Among 11 crystals of space group P4/mmm that contain iridium, I looked for one with a maximum zone-centre phonon frequency without LO shift of 326.2 cm⁻¹, within 8.0 cm⁻¹, calculating the maximum zone-centre phonon frequency without LO shift with PBEsol in Quantum ESPRESSO 7.5 for one candidate at a time.

Below is the mean atomic mass of every candidate, which did not need to be calculated:

| candidate | mean atomic mass (u) |
|---|---|
| TiAgIr2 | 135 |
| TaNbIr2 | 165 |
| TaCo2Ir | 123 |
| Al2CuIr | 77 |
| NbCo2Ir | 101 |
| AlCuIr2 | 119 |
| Al4CuIr5 | 113 |
| Al2RhIr | 87 |
| TaRh2Ir | 145 |
| IrRu | 147 |
| Co2IrMo | 102 |

To choose the next candidate, I relied on earlier results for crystals of space group P4/mmm that contain iridium: those with a higher mean atomic mass mostly show a lower maximum zone-centre phonon frequency without LO shift.

1. The search began with Al4CuIr5, which gave 450.6 cm⁻¹.
2. As the value was too high, I moved to IrRu, whose mean atomic mass of 147 u is higher. It gave 178.2 cm⁻¹.
3. This value is too low. A lower mean atomic mass was called for, so I chose AlCuIr2, at 119 u, which gave 323.4 cm⁻¹.

That result identifies the crystal I was looking for, and no further candidates were examined.